This section determines the biaxial strain in the (001) plane at which Zr2Ti3N5 (I4/mmm) attains a density of 6.047 g/cm³, within 0.010 g/cm³, using PET-MAD-S 1.6 calculations carried out in UPET. Calculations are available at -1.5, -0.75, 0, +0.75 and +1.5 % and at no other settings.

Starting at +1.5 % gives a value of 5.982 g/cm³. So far the result is too low. It is known that stretching a crystal usually lowers its density, and this points the search toward 0 %. The value there is 6.126 g/cm³. A linear estimate from the last two results puts the target near +0.82 %. The closest setting that can be used is +0.75 %, where the result is 6.053 g/cm³. This lies within the tolerance of the target, and the search ends after three runs.